# Finding the strain along [010] under uniaxial stress that gives Cd8Te5Se3 (Pm) a chosen band gap

At what strain along [010] under uniaxial stress does the band gap of Cd8Te5Se3 (Pm) come to 0.78 eV, give or take 0.01 eV? This search answers the question with HSE03 calculations run in VASP 6.6.1. The crystal structures used here had been relaxed beforehand with r2SCAN. Runs are available at -3.6, -2.4, -1.2 and 0 % and at no other settings.

At -2.4 %, the starting point, the calculation yields 0.85 eV. That is above the target. To learn which way to go we need a second point, and at -3.6 % the result is 0.78 eV. This is within the tolerance, so the search is complete.